This section searches 10 films with (111) faces for an ionisation energy of 3.50 eV, with a tolerance of 0.20 eV. Each candidate is calculated in turn with PBEsol using Quantum ESPRESSO 7.5. The following table reports the band gap of each candidate from earlier calculations.

| candidate | crystal structure | film | band gap (eV) |
|---|---|---|---|
| KNa3O2(111) | – | 13 Å, K at the surface | 0.613 |
| Cs2GeCl6(111) | Fm-3m | 11.8 Å | 2.306 |
| CaICl(111) | – | 8 Å, I at the surface | 4.218 |
| Cs2SnI6(111) | Fm-3m | 13.3 Å | 0.246 |
| Li2O(111) | – | 13 Å, Li at the surface | 3.066 |
| Ge4F(111) | – | 13 Å, H-capped, F at the surface | 0.172 |
| SrCl2(111) | fluorite | 12.0 Å | 5.247 |
| Rb2SnBr6(111) | Fm-3m | 6.1 Å | 1.683 |
| CaCl2(111) | – | 8 Å, Cl at the surface | 5.229 |
| Si(111) | diamond | 9.5 Å, H-capped | 1.006 |

Among films with (111) faces, a larger band gap mostly goes with a higher ionisation energy, according to earlier results. The search makes use of this. First, KNa3O2(111) is calculated, giving an ionisation energy of 1.65 eV. Too low a value calls for a larger band gap, so Cs2GeCl6(111) (2.306 eV) follows. It gives 6.55 eV. A straight line through the previous two results reaches the target at a band gap of about 1.252 eV. Calculating Si(111), the closest remaining candidate at 1.006 eV, gives 4.79 eV. No untried candidate has a band gap between 0.613 eV and 1.006 eV, which is the range that the guiding rule and the results so far indicate for the wanted crystal. The search therefore stops at this point. Its closest result was the value of 4.79 eV for Si(111).